The task is to find which of 12 crystals of space group Aem2 has a density of 5.5 g/cm³, within 0.1 g/cm³. We calculate the density one candidate at a time with MACE-MPA-0 in MACE 0.3.16.

Each candidate's mean atomic mass is already known and appears below.

```
candidate     mean atomic mass (u)
AlGa                            48
CuAg2AsS4                       60
Mg2ZnHgTe3Se                    97
Mg2SiSnN4                       31
Al2Ga2SbAs2P                    62
ZnCu2GeTe4                      97
MgAg2SiS4                       50
CsErSe3S                        95
GaCd2AgO4                       58
AlInAg2Se4                      84
Ta3O2                          115
Zn2GaAgS4                       55
```

Among crystals of space group Aem2, those with a higher mean atomic mass mostly have a higher density, according to earlier results. We use this to choose the next candidate.

We start with Zn2GaAgS4, which gives 4.3 g/cm³. The value undershoots, so we select Al2Ga2SbAs2P, whose mean atomic mass of 62 u is higher. This gives 4.3 g/cm³. Below target. Next comes AlInAg2Se4, with a higher mean atomic mass (84 u), and the result is 5.1 g/cm³. A linear estimate places the target at about 95 u in mean atomic mass, so we run CsErSe3S, whose mean atomic mass of 95 u is nearest. The result is 5.5 g/cm³. That value meets the target, which identifies this crystal and ends the search.